### Finding the thickness of a film with (10-10) faces at which CuBi (NiAs type) reaches a target surface energy

We determine at what thickness of a film with (10-10) faces the surface energy of CuBi (NiAs type) comes to 0.452 J/m² within a tolerance of 0.008 J/m². The calculations are carried out with PBEsol in VASP 6.6.1. Runs are available at 3.8, 7.5, 11.3 and 15 Å and at no other setting.

A first calculation at 7.5 Å gives a value of 0.544 J/m². The result lies above the target. One run alone does not reveal the direction in which to move, so we try 11.3 Å next and obtain 0.589 J/m². Because the change took the value further from the target, the search turns to 3.8 Å, on the other side, which yields 0.450 J/m². At 3.8 Å the result of 0.450 J/m² satisfies the target of 0.452 J/m², and no further runs are needed. In total, three runs were made.